The task is to find which of 10 sulfur vacancies in crystals that contain sulfur has a defect formation energy of 2.49 eV, within 0.06 eV. For this, the defect formation energy of one candidate after another is calculated with optB88-vdW, using CP2K 2026.2. The maximum shift of a host atom of each candidate is known from earlier calculations and is listed in the following table.

\begin{tabular}{lrrr}
\hline
candidate & crystal structure & defect & max. shift of a host atom (Å) \\
\hline
ReMo3S8 & Pmm2 & S vacancy (site 4 of 4), cell of 23 atoms & 0.16 \\
Zn2Hg2SeS3 & P3m1 & S vacancy (next to 1 Hg and 3 Zn), cell of 31 atoms & 1.73 \\
ZrSnS4 & P2/m & S vacancy (next to 1 Sn and 2 Zr), cell of 23 atoms & 0.38 \\
WS2 & P6\_3/mmc & S vacancy, cell of 23 atoms & 0.05 \\
Ta2WMoS8 & Pmm2 & S vacancy (next to 1 Mo and 2 Ta), cell of 23 atoms & 0.07 \\
NbSnS4 & P-3m1 & S vacancy (next to 3 Nb), cell of 23 atoms & 0.40 \\
TaWMoS6 & – & S vacancy (next to 1 Mo and 2 Ta), sheet, cell of 26 atoms & 0.08 \\
PtSnS4 & P-3m1 & S vacancy (next to 3 Pt), cell of 23 atoms & 0.04 \\
Pt3Se4S2 & P3m1 & S vacancy (site 1 of 2), cell of 35 atoms & 0.20 \\
TaSn4S10 & P-3m1 & S vacancy (site 3 of 5), cell of 44 atoms & 0.11 \\
\hline
\end{tabular}

Earlier results for sulfur vacancies in crystals that contain sulfur show that those with a larger maximum shift of a host atom mostly have a lower defect formation energy. This is used to guide the choice of the next candidate.

The calculation is first made for the S vacancy in Zn2Hg2SeS3, giving 2.01 eV.

The result lies below the target. For this reason the S vacancy in NbSnS4 is taken next, as its maximum shift of a host atom is smaller (0.40 Å). A value of 2.51 eV is obtained.

With this crystal the target is reached, so no further candidates need to be calculated.